## Finding the strain along [0001] under uniaxial stress at which Mg2SeS (P3m1) reaches a target volume per atom

Calculations with SevenNet-l3i5+D3(BJ) in SevenNet 0.13.0 are used to determine the strain along [0001] under uniaxial stress at which the volume per atom of Mg2SeS (P3m1) equals 24.21 Å³, within a tolerance of 0.01 Å³. The setup permits calculations at -1, 0, +1 and +2 %, and no other values can be chosen.

At 0 %, the calculation yields 24.03 Å³. The value obtained so far is too low. Since stretching a crystal usually gives it more volume, the next run uses +2 %, which gives 24.21 Å³. The result falls within the tolerance, and the search stops after two runs.